# Finding the biaxial strain in the (100) plane that gives TeSeO4 (Ima2) a chosen minimum direct gap

Suppose we need the minimum direct gap of TeSeO4 (Ima2) to be 4.5 eV, within 0.1 eV. We find the biaxial strain in the (100) plane that achieves this by calculating with DD-r2SCANH in VASP 6.6.1 at one setting after another. Keep in mind that a different method, r2SCAN, was used to relax the crystal structures before these calculations were done. The calculations can only be run at the following settings: -4.5, -3, -1.5 and 0 %.

At 0 %, the starting point, the calculation yields 4.9 eV. We started at the edge of the range of settings. That result was too high, which left only the settings on one side as candidates. Of these, -3 % came next, with a result of 4.7 eV. Since the last step helped but did not reach the target, we take -4.5 %, further along, and get 4.5 eV. This meets the target within the tolerance, and the search stops here. All together, three runs were made.